### A screen of crystals that contain lithium for a chosen bulk modulus

Using SIESTA 5.4.2 with PBEsol+D3, we go through 11 crystals that contain lithium, one at a time, to find a bulk modulus of 61.4 GPa within 3.0 GPa. The table below lists the mean nearest-neighbour distance for every candidate, taken from earlier calculations.

```
candidate     structure  mean nearest-neighbour distance (Å)
LiZnN      half-Heusler                                2.090
Li2CdSnS4         I-42m                                2.389
LiZnP      half-Heusler                                2.442
Li2S       antifluorite                                2.436
Li2S           P6_3/mmc                                2.294
LiAsI4             C2/m                                2.882
LiInO2             R-3m                                2.207
LiAsBr4            C2/m                                2.660
Li2S               Pnma                                2.395
LiZnAs     half-Heusler                                2.522
LiInS2             R-3m                                2.626
```

For crystals that contain lithium, earlier results suggest a simple guide: a larger mean nearest-neighbour distance usually comes with a lower bulk modulus.

For LiAsI4, the first candidate, we obtain 22.5 GPa.

The value falls short, so we look for a smaller mean nearest-neighbour distance. LiInS2 has 2.626 Å and gives 58.2 GPa.

We need to go up, so we try a smaller mean nearest-neighbour distance: LiZnAs at 2.522 Å, which gives 62.2 GPa.

With this result within the tolerance, we have found our crystal after three runs in total.